Among 10 crystals that contain indium, one with a maximum zone-centre phonon frequency without LO shift of 218 cm⁻¹, within 20 cm⁻¹, is sought. Candidates are calculated one at a time with PBEsol in the unnamed code.

Known values of mean atomic mass for the candidates:

| candidate | mean atomic mass (u) |
|---|---|
| Al5InSb6 (P3m1) | 81.69 |
| In5BN6 (P31m) | 55.75 |
| In2CuAu (P-3m1) | 122.54 |
| In2Ni6C (Fm-3m) | 65.98 |
| Ga2InN3 (Imm2) | 49.38 |
| Al3InBAs5 (R3m) | 58.12 |
| Ca2In2O5 (Ima2) | 43.31 |
| InCu4Pd (F-43m) | 79.24 |
| In2NiAg (Heusler) | 99.05 |
| NbMnInCo (F-43m) | 80.40 |

The choice is guided by earlier results for crystals that contain indium: where the mean atomic mass is higher, values of maximum zone-centre phonon frequency without LO shift are mostly lower.

1. First comes In2Ni6C, which gives 633 cm⁻¹.
2. This is above the target. A candidate with a higher mean atomic mass should help, and In2CuAu has one, at 122.54 u. Its result is 209 cm⁻¹.

The search therefore ends here with the crystal sought.